## Selection by elastic constant C44 from crystals of space group Fm-3m

Target: elastic constant C44 of 35.52 GPa (tolerance 5.00 GPa). Candidates: 14 crystals of space group Fm-3m. Method: r2SCAN, the unnamed code, one candidate per run. Earlier calculations give the following mean nearest-neighbour distance for each candidate.

| candidate | mean nearest-neighbour distance (Å) |
|---|---|
| NiCu6Pt | 2.56 |
| Sr2HfPbO6 | 2.23 |
| YCd3 | 3.09 |
| Ca2MgTeO6 | 2.08 |
| Rb2WCl6 | 2.63 |
| Ba2AlOsO6 | 2.13 |
| Cs2GePbI6 | 3.26 |
| Sr2MgBiO6 | 2.20 |
| BaCaTi2O6 | 2.13 |
| LiRePb2O6 | 2.08 |
| SrMnF6 | 1.88 |
| Li3Y | 3.13 |
| K2AlAgCl6 | 2.61 |
| Cs2InBiBr6 | 3.14 |

For crystals of space group Fm-3m, earlier results indicate that the elastic constant C44 is mostly lower where the mean nearest-neighbour distance is larger. Candidates are selected accordingly.

For Sr2HfPbO6, the first candidate, the calculation gives 67.69 GPa. Too high. Next candidate with a larger mean nearest-neighbour distance: NiCu6Pt (2.56 Å), result 91.61 GPa. With NiCu6Pt, the search moved away from the target, showing that mean nearest-neighbour distance is not all that counts. Since the value is above the target, Cs2InBiBr6 is chosen for its larger mean nearest-neighbour distance (3.14 Å). Result: 3.42 GPa. A straight line through the last two results puts the target at a mean nearest-neighbour distance of about 2.93 Å. Of the candidates left, YCd3 comes nearest, at 3.09 Å, and it gives 38.45 GPa. This crystal is the one that was looked for.